We look for a crystal among 11 crystals of space group P-6m2 with a bulk modulus of 248 GPa, to within 8 GPa. Each run covers one candidate, with SevenNet-l3i5 in SevenNet.

Earlier calculations give the following volume per atom for the candidates:

```
candidate   volume per atom (Å³)
HfMo2N3                     10.7
HfPd4Ge                     16.2
Al2Co3Rh3                   12.9
AlGaIn2Se6                  25.6
Sc2NiGeN4                   12.0
HfVN2                       10.3
Fe2BiP                      16.1
Sc2AlInO6                   12.0
W2MoN3                      10.4
MgNi4Si                     11.6
CrNi3                       11.0
```

Earlier results for crystals of space group P-6m2 show that those with a larger volume per atom mostly have a lower bulk modulus. This guides the choice.

1. We start with HfPd4Ge. Its bulk modulus comes out as 147 GPa.
2. The result is below the target, so the next candidate has a smaller volume per atom. CrNi3, at 11.0 Å³, gives 252 GPa.

This crystal is therefore the one looked for. Search complete after two runs.